Search among crystals that contain oxygen for a given basal-plane phonon-limited resistivity at 300 K

Which of 9 crystals that contain oxygen has a basal-plane phonon-limited resistivity at 300 K of 10 μΩ cm, within 2 μΩ cm? This was determined by calculating the basal-plane phonon-limited resistivity at 300 K of one candidate at a time in the unnamed plane-wave code with PBEsol.

For each candidate, Fermi velocity is already known from earlier calculations and is listed here:

| candidate | mean Fermi velocity (×10⁵ m/s) |
|---|---|
| Sc2AsO (R-3m) | 4.288 |
| ZrHfCO (P4/mmm) | 7.675 |
| NbVCO (P3m1) | 3.061 |
| SrAgO2 (P4/mmm) | 8.230 |
| PdIrO2 (R-3m) | 3.238 |
| CuO (P4_2/mmc) | 2.974 |
| PdRhO2 (R-3m) | 5.355 |
| Ti2CO (R-3m) | 4.903 |
| ZrHfCO (P3m1) | 4.205 |

Among crystals that contain oxygen, basal-plane phonon-limited resistivity at 300 K mostly falls as Fermi velocity rises according to earlier results. This trend was used to pick the next candidate.

A first calculation for ZrHfCO (P3m1) yields 56 μΩ cm.

To bring the result down, SrAgO2 was tried, having a higher Fermi velocity of 8.230 ×10⁵ m/s. It gives 8 μΩ cm.

This crystal is thus the one that was sought, found after two runs.